The biaxial strain in the (11-20) plane at which the density of SiGe4Sn3 (P3m1) comes to 5.19 g/cm³, within 0.01 g/cm³, is sought. Calculations were performed with GFN1-xTB in tblite. No settings other than -3.6, -2.4, -1.2 and 0 % were considered in the calculations.

At -1.2 %, the first run yields 5.24 g/cm³. The next run used 0 %, which gave 5.18 g/cm³. This setting was chosen on the side indicated by physics, since stretching a crystal usually lowers its density and the preceding value was too high. This value lies within the tolerance, so the search was concluded after two runs. From an interpolation between the runs, exactly 5.19 g/cm³ is expected at about -0.20 %.